Problem: which of 9 crystals of space group P6_222 has an elastic constant C44 of 62.19 GPa within 3.00 GPa? The elastic constant C44 is calculated one candidate at a time with PET-OMAD-S in UPET.

Known mean nearest-neighbour distance of the candidates (earlier calculations):

```json
[
  {"candidate": "WSn2", "mean nearest-neighbour distance (Å)": 2.8851},
  {"candidate": "WPb2", "mean nearest-neighbour distance (Å)": 2.9663},
  {"candidate": "SrPt2Si", "mean nearest-neighbour distance (Å)": 2.5484},
  {"candidate": "CrSi2", "mean nearest-neighbour distance (Å)": 2.4538},
  {"candidate": "MoSi2", "mean nearest-neighbour distance (Å)": 2.5512},
  {"candidate": "MoSn2", "mean nearest-neighbour distance (Å)": 2.8718},
  {"candidate": "WSi2", "mean nearest-neighbour distance (Å)": 2.5625},
  {"candidate": "VSi2", "mean nearest-neighbour distance (Å)": 2.4723},
  {"candidate": "MoPb2", "mean nearest-neighbour distance (Å)": 2.9438}
]
```

Earlier results for crystals of space group P6_222 show that those with a larger mean nearest-neighbour distance mostly have a lower elastic constant C44. This guides the choice of the next candidate.

CrSi2 is calculated first. Its elastic constant C44 is 129.37 GPa.

Too high. Next: WSn2, with a larger mean nearest-neighbour distance (2.8851 Å). Result: 57.28 GPa.

From a straight line through the two latest results, the mean nearest-neighbour distance sought is about 2.8557 Å, so MoSn2, whose mean nearest-neighbour distance of 2.8718 Å is nearest among those remaining, is calculated next. It gives 61.76 GPa.

The tolerance is met, and this crystal is the one looked for. The search took three runs.